Finding the share of Mg replaced by Cd at which Mg5ZnO6 (P31m) reaches a target density

To find the share of Mg replaced by Cd that brings the density of Mg5ZnO6 (P31m) to 3.3 g/cm³ (tolerance 0.2 g/cm³), we ran a series of SevenNet-l3i5 calculations in SevenNet 0.13.0. Only the settings 0, 20, 60, 80 and 100 % are accessible in the present set of runs.

At 100 %, the initial calculation yields 6.2 g/cm³. 60 % was tried next, because the first run, made at the end of the range of settings, gave a value that was too high and left candidates on one side only. It gave 5.2 g/cm³. Because the previous step did not go far enough, the next run was at 20 %. It gives 4.0 g/cm³.

Moving further in the same direction, to 0 %, yields 3.2 g/cm³. This lies within the tolerance, and the search for 3.3 g/cm³ ended after four runs. The interpolated setting for exactly 3.3 g/cm³ is about 2.5 %.